The task is to find the strain along [001] under uniaxial stress at which MoSi2 (I4/mmm) has a density of 6.10 g/cm³, to within 0.01 g/cm³, using calculations with PBE in CP2K. Keep in mind that runs are available only at -2.4, -1.2, 0, +1.2 and +2.4 %, so the answer has to be one of these values.

Our first run is at 0 %, and it comes out at 6.18 g/cm³.

Since the value is too high and stretching a crystal usually lowers its density, there is no need to test settings on the other side. The next run, at +1.2 %, produces 6.13 g/cm³.

If we draw a straight line through the two most recent results, it meets the target near +1.9 %. We therefore run at +2.4 %, the closest setting we can use, and get 6.08 g/cm³.

Since +1.2 % and +2.4 % are neighbouring settings and neither of their results comes within the tolerance of the target, there is nothing left to try, even though the target of 6.10 g/cm³ lies between them. We therefore record +2.4 %, with 6.08 g/cm³, as the closest setting, and note that linear interpolation puts the target at about +1.9 %.